### Target density of MgSiO3 (R3c) reached through the strain along [0001] under uniaxial stress

For MgSiO3 (R3c), the strain along [0001] under uniaxial stress giving a density of 3.77 g/cm³ (within 0.01 g/cm³) is determined by a series of MACE-MPA-0 runs in MACE 0.3.16. Calculations are available for -3, -1.5, 0, +1.5 and +3 % only.

Starting at 0 %, a value of 3.85 g/cm³ is obtained.

It is known that stretching a crystal usually lowers its density. As the current value is too high, +3 % is run next and gives 3.77 g/cm³. This is within the tolerance, and the search is ended.